Hunting for a particular effective electron mass among crystals of space group P31m

We look for a crystal with an effective electron mass of 0.234 mₑ, within 0.010 mₑ, among 12 crystals of space group P31m, calculating one candidate after another with PBEsol in the unnamed plane-wave code. Earlier calculations already give the minimum direct gap of each candidate, as the table below shows.

\begin{tabular}{lr}
\hline
candidate & minimum direct gap (eV) \\
\hline
Al5GaN6 & 3.7 \\
AlGa2In3N6 & 0.6 \\
Al5InSb6 & 0.8 \\
Cs4Au6S5 & 2.2 \\
Al6AsN5 & 2.8 \\
Ga6AsN5 & 1.0 \\
Mg2Zn3CdO6 & 1.2 \\
B6PN5 & 3.4 \\
Al2Ga3InAs6 & 0.4 \\
Zn2CdSn3Se3S3 & 0.7 \\
ZnCd5SeS5 & 1.0 \\
Zn5CdTe6 & 1.1 \\
\hline
\end{tabular}

Among crystals of space group P31m, a larger minimum direct gap has usually gone hand in hand with a larger effective electron mass. That pattern steers the search.

The first candidate is Zn2CdSn3Se3S3, with an effective electron mass of 0.363 mₑ.

Since the value is above the target, a crystal with a smaller minimum direct gap comes next. Al2Ga3InAs6, whose minimum direct gap is 0.4 eV, yields 0.043 mₑ.

A linear estimate from the two latest results places the target at about 0.6 eV in minimum direct gap. AlGa2In3N6, at 0.6 eV, is the closest remaining candidate, giving 0.090 mₑ.

So the search stops short. Taken together with the rule that has guided it, the results so far place the wanted minimum direct gap between 0.6 eV and 0.7 eV, and not one of the candidates left to try lies there. Of everything calculated, Zn2CdSn3Se3S3 came nearest, with 0.363 mₑ.